Using MACE-MPA-0 in MACE 0.3.16, we search for the thickness of a film with (001) faces that gives NiPd (C2/m) a mean nearest-neighbour distance of 2.492 Å, within 0.002 Å. Calculations were possible only at 4.3, 8.6, 13 and 17.3 Å.

Starting with 8.6 Å, we get 2.514 Å. The value is above the target. With only one run we cannot tell which direction helps, so we try 13 Å as well, which gives 2.527 Å. Wrong direction, so we switch to 4.3 Å on the other side and get 2.493 Å. The result is within the tolerance, so the search is complete after three runs in total.

Below is the full list of runs from this part of the work, in chronological order.

| thickness (Å) | mean nearest-neighbour distance (Å) |
|---|---|
| 8.6 | 2.514 |
| 13 | 2.527 |
| 4.3 | 2.493 |